**Identification of a crystal with a given change in volume per atom among point defects in crystals that contain arsenic**

The question is which of 11 point defects in crystals that contain arsenic has a change in volume per atom of 1.6 %, within 0.1 %. The change in volume per atom is calculated for one candidate at a time with PBE in VASP. Values of the distance to the site's neighbours are available for every candidate from prior calculations. They are given in the table.

| candidate | crystal structure | defect | mean distance to neighbours (Å) |
|---|---|---|---|
| Al2AsP | R3m | Sn-doped, +1.2% biaxial strain in the (0001) plane, cell of 28 atoms | 2.62 |
| Al5GaAsP5 | Cm | 20% S | 2.42 |
| Al6SbAs4P | P3m1 | Si-doped, cell of 48 atoms | 2.44 |
| GaInAs2 | P-4m2 | S-doped, cell of 32 atoms | 2.61 |
| AlInAs2 | R3m | 7.14% Sn | 2.72 |
| Ta3Nb3As2P4 | Cm | 11.1% Hf | 2.61 |
| CdSiAs2 | I-42d | Cu-doped, cell of 32 atoms | 2.46 |
| AlAs | zinc blende | Be-doped, cell of 54 atoms | 2.32 |
| Al4SbAsP2 | R3m | Te-doped, cell of 32 atoms | 2.71 |
| In5Sb4As | R3m | 25% Te | 2.97 |
| ZnAs | Pbca | 12.5% Ga | 2.68 |

Among point defects in crystals that contain arsenic, a larger distance to the site's neighbours has mostly gone with a larger change in volume per atom in earlier results, and the choice is made accordingly.

Starting with Al5GaAsP5 with 20% S, one obtains -0.8 %.

Being below the target, the result points to a crystal with a larger distance to the site's neighbours. For ZnAs with 12.5% Ga, with 2.68 Å, the calculation gives 2.0 %.

A straight line through the last two results places the target at a distance to the site's neighbours of about 2.64 Å. Of the remaining candidates, Sn-doped Al2AsP comes nearest (2.62 Å), and it gives 1.6 %.

This is the crystal that was looked for, and the search stops here.